The goal is a density of states near the Fermi level of 0.819 states/eV per atom, within 0.020 states/eV per atom, among 9 crystals that contain cobalt. Each candidate is calculated in turn, using SCAN in VASP. Known values of mean atomic mass for all candidates:

```
candidate             mean atomic mass (u)
TiCo (CsCl type)                      53.4
FeCo3 (Cu3Au type)                    58.2
CoRuB2 (P2_1/m)                       45.4
CoPdB (Fmmm)                          58.7
CoPt (R-3m)                          127.0
Ta2Co (antifluorite)                 140.3
FeCo3 (P4/mmm)                        58.2
CoPt (CsCl type)                     127.0
CoSi (CsCl type)                      43.5
```

Guiding the search is a trend seen earlier in crystals that contain cobalt, whose members with a higher mean atomic mass mostly show a higher density of states near the Fermi level. We start with TiCo, which gives 0.558 states/eV per atom. With the result too low, we turn to CoPt (R-3m), which has a higher mean atomic mass (127.0 u). Result: 0.818 states/eV per atom. That matches the target of 0.819 states/eV per atom, and the search among crystals stops here.